The question addressed here is which of 12 crystals that contain magnesium has a transverse speed of sound of 4.0 km/s, within 0.1 km/s. The transverse speed of sound is calculated with SevenNet-l3i5 in SevenNet 0.13.0 for one candidate at a time.

For each of the candidates, the volume per atom is known from previous calculations, as summarised in the table that follows.

```
candidate     structure  volume per atom (Å³)
Mg3CdCo2Te6          Pm                 30.56
MgHg2Te3          I-4m2                 36.33
MgSiN2            I-42d                 10.80
BaMg2Bi2          P-3m1                 35.15
Sr3MgO            Pm-3m                 31.08
Mg2HfSiAs4          I-4                 26.22
MgCd2Cu2HgO6         Cm                 14.46
Mg2PbO4          spinel                 12.45
MgMn2B2            Cmmm                 10.05
Mg2GaAgS4        Pmn2_1                 22.63
MgGe2O5            Cmcm                 11.06
Mg2Pt            P6_222                 19.13
```

For crystals that contain magnesium, earlier results indicate that a larger volume per atom mostly comes with a lower transverse speed of sound. This relation is used to direct the search.

1. The first crystal calculated is Mg2HfSiAs4, which gives 1.7 km/s.
2. Because the value is below the target, MgMn2B2 is tried next, since its volume per atom of 10.05 Å³ is smaller. It returns 4.0 km/s.

MgMn2B2 meets the target with 4.0 km/s, and the search ends after two runs.